We look for the biaxial strain in the (0001) plane at which the mean nearest-neighbour distance of In6Sb5As (P3m1) reaches 2.789 Å, within 0.001 Å, using r2SCAN in VASP. Only the settings 0, +1, +2 and +3 % are available for runs.

At +3 %, the first result is 2.810 Å. It is known that stretching a crystal usually moves its atoms apart. As the current value is too high, the search moves to +2 % and obtains 2.806 Å. Still short of the target, though in the right direction, we continue to +1 % and get 2.801 Å. Going further in the same direction, 0 % returns 2.788 Å. This lies within the tolerance of the target, so the search ends after four runs.